Selection among crystals that contain tin by band gap

Candidates: 10 crystals that contain tin. The band gap of each is calculated in turn with LDA in FLEUR until one reaches 0.835 eV within 0.030 eV. The geometries used here come from an earlier relaxation with r2SCAN.

Known mean atomic mass for all candidates:

```
candidate          structure  mean atomic mass (u)
Cs2SnBr6               Fm-3m                  96.0
CsSnI3      cubic perovskite                 126.5
SnC                   P6_3mc                  65.4
HfSnO4                P4/mmm                  60.2
GeSn                wurtzite                  95.7
GeSn3O8                 Pmmm                  46.4
CuAu2Sn              Heusler                 144.0
CuAuPd4Sn2              Pmmm                 115.5
Au5Sn                    R32                 183.9
InCu5Sn2                Pmm2                  83.7
```

Within crystals that contain tin, earlier results link a higher mean atomic mass to a smaller band gap in most cases. The selection relies on this.

The search starts with CuAu2Sn, which gives 0.000 eV. The last value is too low. Moving to a lower mean atomic mass, the next candidate is SnC, with 65.4 u. It gives 0.850 eV. This is the crystal sought, and the search ends.